I searched 9 crystals of space group I4_1/a for an effective hole mass of 1.8 mₑ, allowing 0.1 mₑ. The calculations were made with r2SCAN in VASP, one candidate after another.

For each candidate, the minimum direct gap has been calculated previously and is given in the following table.

```
candidate  minimum direct gap (eV)
ZnMoO4                         2.3
ScTaO4                         4.6
KTcS4                          0.8
CaSO4                          6.9
Au2PbO4                        1.1
BaMoSe4                        0.9
SrWO4                          4.8
ZnAu2O4                        1.6
SrMoS4                         1.1
```

The search was guided by a trend seen in earlier results for crystals of space group I4_1/a, namely that a larger minimum direct gap mostly comes with a larger effective hole mass. Starting with SrWO4, I obtained an effective hole mass of 2.5 mₑ. Since this exceeds the target, I turned to a crystal with a smaller minimum direct gap, namely ScTaO4 (4.6 eV), and obtained 1.8 mₑ. The search can stop here, as this crystal matches the target value, 1.8 mₑ.